## A search over the biaxial strain in the (001) plane for a given volume per atom of Ir5Ru3 (Amm2)

The exercise asked at which biaxial strain in the (001) plane the volume per atom of Ir5Ru3 (Amm2) reached 14.31 Å³, within 0.04 Å³. Calculations with PET-OMat-S in UPET 0.3.1 were used to answer it. The available settings were -1.2, 0, +1.2 and +2.4 %, and no calculations were made between or beyond them.

A first run was made at 0 %. It gave 14.24 Å³.

At this stage the value was too low. It is known that stretching a crystal usually gives it more volume. The search therefore continued with +1.2 %, and the result was 14.45 Å³. The settings 0 % and +1.2 % were neighbours, and the target of 14.31 Å³ lay between their results. Neither result fell within the tolerance, so the search ended without a match. The closer of the two was 0 %, with 14.24 Å³. A straight line between the two results reached the target at about +0.4 %.